Which of 13 crystals of space group Pmc2_1 reaches a mean nearest-neighbour distance of 2.5683 Å, within 0.0200 Å? We compute candidates one by one using PET-MAD-S 1.6 in UPET 0.3.1.

Each candidate comes with a known mean atomic mass, as follows:

| candidate | mean atomic mass (u) |
|---|---|
| Cd2SeS | 83.96 |
| YHfCoNi | 96.26 |
| Pd2SiGe | 78.39 |
| ZrHfSi2 | 81.47 |
| Ga2PN | 46.11 |
| Bi2SeSI2 | 130.47 |
| NiPdSi2 | 55.32 |
| GaInAsN | 68.37 |
| ZnCdSe2 | 83.93 |
| Zn2SeS | 60.45 |
| Hg2SeS | 128.05 |
| GaAlN2 | 31.18 |
| GaAlAs2 | 61.64 |

Within crystals of space group Pmc2_1, earlier results show that a higher mean atomic mass mostly means a larger mean nearest-neighbour distance. The search relies on this rule for these crystals only. We begin the search at GaInAsN, which yields 2.1478 Å. That is too low, so we move to a crystal with a higher mean atomic mass: Hg2SeS, at 128.05 u. It gives 2.6009 Å. We need a lower value and turn to YHfCoNi, with a lower mean atomic mass of 96.26 u. It returns 2.6087 Å. This does not fit the rule of thumb: YHfCoNi lands further from the target. Other things besides the mean atomic mass matter, so we keep searching. Since the value is too high, we try Cd2SeS, which has a lower mean atomic mass (83.96 u). Result: 2.5717 Å. This is the crystal we want, and the search ends.